PBE calculations in VASP are used to identify, among 10 crystals that contain zinc, a crystal whose minimum direct gap equals 0.88 eV within 0.08 eV. One candidate is calculated at a time. The crystal structures were not relaxed in these calculations but taken from a prior relaxation with PBEsol. For every candidate, the mean atomic mass is already available and is listed below.

| candidate | mean atomic mass (u) |
|---|---|
| Zn8SeS7 (P3m1) | 51.7 |
| ZnSe2O5 (Pbcn) | 37.9 |
| ZnCdSi2S6 (R3) | 42.6 |
| MgZnBi4O12 (Pm) | 62.1 |
| InGaZnO4 (R3m) | 44.8 |
| ZnCdMo2O8 (P2) | 41.5 |
| ZnCdSe2 (Cm) | 83.9 |
| MgZn2CdS4 (P3m1) | 49.5 |
| Zn3PbTe4 (P6_3mc) | 114.2 |
| MgZnGa4O8 (F-43m) | 35.5 |

Among crystals that contain zinc, a smaller minimum direct gap has mostly been found together with a higher mean atomic mass in earlier work. The selection is guided accordingly. For MgZnGa4O8, chosen as the starting candidate, the minimum direct gap is found to be 3.03 eV. Since this result is too high, a crystal with a higher mean atomic mass is selected next: ZnCdSe2, with 83.9 u, which gives 0.91 eV. The target of 0.88 eV is thus met by this crystal, and no further candidates were examined.